Using r2SCAN in VASP 6.6.1, we calculate the band gap of candidates from a set of 13 crystals of space group Pm that contain nitrogen, one at a time, until one lies within 0.10 eV of 1.65 eV. The table below lists the mean nearest-neighbour distance of each candidate, taken from earlier calculations.

```
candidate   mean nearest-neighbour distance (Å)
B4PN3                                    1.6279
Ta2WCN2                                  2.0790
Al3In2B3N8                               1.7289
Nb2WCN2                                  2.0834
Si2GeSn3N8                               1.8406
V2WCN2                                   1.9596
Ta2VCN2                                  2.0622
Si5SnN8                                  1.7475
SiGeSn4N8                                1.8906
TaNb3PN3                                 2.2779
YGaIn2N4                                 2.0729
TiTa2CN2                                 2.0890
Zr2As3S12N                               2.1017
```

We can use a trend from earlier results here. For crystals of space group Pm that contain nitrogen, those with a larger mean nearest-neighbour distance mostly have a smaller band gap. The search begins with Al3In2B3N8. Its band gap is 2.38 eV. Since the result is too high, the next candidate should have a larger mean nearest-neighbour distance. We take Si2GeSn3N8 (1.8406 Å) and get 1.70 eV. This is the crystal we were looking for, so the search stops here.